### Selecting from sheets that contain tellurium by ionisation energy

Using GPAW with r2SCAN, we calculate the ionisation energy of 11 sheets that contain tellurium, one at a time, until one reaches 5.72 eV within 0.04 eV. All structures had been relaxed with PBE+D3(BJ) before these calculations. We start from the band gap of the candidates, as found in earlier calculations.

| candidate | form | band gap (eV) |
|---|---|---|
| Hf3Te2SeS3 | 2 layers | 0.29 |
| Bi2Te2Se | turned 180°, Te over Te | 0.98 |
| CrSiTe3 | 2 layers | 0.80 |
| WTeS | 2 layers | 0.55 |
| Sb2Te2Se | 3 layers | 0.36 |
| Bi2Te2S | single layer | 1.25 |
| Sb2Te3 | 2 layers | 0.53 |
| Cr2SiGeTe6 | 2 layers | 0.64 |
| HfTeS | parallel, S over a hollow | 0.22 |
| InTe | single layer | 1.96 |
| GaTe | turned 180°, Te over Ga | 1.10 |

In earlier results for sheets that contain tellurium, candidates with a larger band gap were mostly those with a higher ionisation energy. This informs which one we try next.

The first candidate is CrSiTe3, with an ionisation energy of 5.15 eV. The result is below the target. Next is Bi2Te2S, with a larger band gap of 1.25 eV, giving 5.60 eV. The value is too low, and InTe, having a larger band gap of 1.96 eV, is therefore examined. It gives 5.72 eV. This crystal fits the search, and no further candidates need to be checked.